We want the thickness of a film with (010) faces at which the mean nearest-neighbour distance of TaWSi4 (Cmmm) reaches 2.54 Å, within 0.01 Å, and we find it with PBEsol calculations in the unnamed plane-wave code. We can only run calculations at 4, 8, 11.9 and 15.9 Å, so those are the settings we have to work with.

Our first try is at 11.9 Å, and it comes out at 2.56 Å. That lands above the target. To see which way to go, we run a second time at 15.9 Å and get 2.57 Å.

Wrong direction. We go to the other side, to 4 Å, and get 2.50 Å. Since 4 Å and 11.9 Å bracket the target, we go to 8 Å, between the two, and get 2.53 Å. This one lands close enough to 2.54 Å, inside the tolerance, and the search ends.